Locating the pressure at which BaO (rock salt) attains a prescribed Poisson's ratio

This section follows a search for the pressure that gives BaO (rock salt) a Poisson's ratio of 0.3267, within 0.0020, the Poisson's ratio being calculated with PBEsol in VASP 6.6.1. At our disposal are runs at the settings 0, 1.5, 3 and 6 GPa and at no others, and it is within this set that the answer has to be found.

We begin at 0 GPa, where the calculation gives 0.2922. Since the first run used a boundary setting and fell short of the target, there was no choice about the direction in which to proceed. The following run, with 1.5 GPa, gave 0.3017.

A straight line through the last two runs reaches the target at about 5.4 GPa. The nearest available setting is 6 GPa, which gives 0.3262. With this value inside the tolerance, the search comes to an end.